In this section I look for the biaxial strain in the (010) plane that brings the volume per atom of OsB2 (Pmmn) to 9.418 Å³, within 0.020 Å³, with calculations done in SIESTA at the PBE level. Only the settings -1.2, 0, +1.2 and +2.4 % were available for the runs.

The first run, at 0 %, gives 9.277 Å³. Physics gives a clear hint here: stretching a crystal usually gives it more volume. With the value too low, the next setting to try was +1.2 %, and it produced 9.428 Å³.

Since this result lies within the tolerance, the search was complete after two runs. From interpolation between the runs, the setting that gives exactly 9.418 Å³ is about +1.12 %.